## The formation energy of crystals of space group C2/m: looking for a match

Among 12 crystals of space group C2/m, we are looking for one whose formation energy is -0.59 eV/atom, to within 0.10 eV/atom. Each candidate is calculated in turn with r2SCAN in the unnamed plane-wave code.

Here is the mean atomic mass of each candidate, known before the search begins.

\begin{tabular}{lr}
\hline
candidate & mean atomic mass (u) \\
\hline
Ni2Pt2W & 138 \\
Al2Cu2Pt & 75 \\
Nb2V2WMo & 95 \\
Al2GaInCu4O8 & 39 \\
Sr4VAlO8 & 40 \\
Ba2SrCaAg4Bi4 & 139 \\
TiMoN2 & 43 \\
Ca2HfSnO6 & 47 \\
Al2InCu3O6 & 38 \\
ScIn2Cu3O6 & 47 \\
TiWGe & 101 \\
InAg & 111 \\
\hline
\end{tabular}

We can use what earlier results tell us about crystals of space group C2/m. In these, the ones with a higher mean atomic mass mostly also have a higher formation energy, and this steers the search.

The search opens with TiWGe, whose calculated formation energy is -0.19 eV/atom. That is too high, so next we take a crystal with a lower mean atomic mass: Nb2V2WMo, whose mean atomic mass is 95 u. It gives -0.07 eV/atom. The result for Nb2V2WMo moved away from the target, against the rule of thumb, so mean atomic mass is not all that matters. The search goes on. We are too high, which points to a crystal with a lower mean atomic mass. With 75 u, Al2Cu2Pt fits, and it gives -0.53 eV/atom. This is the crystal we were looking for.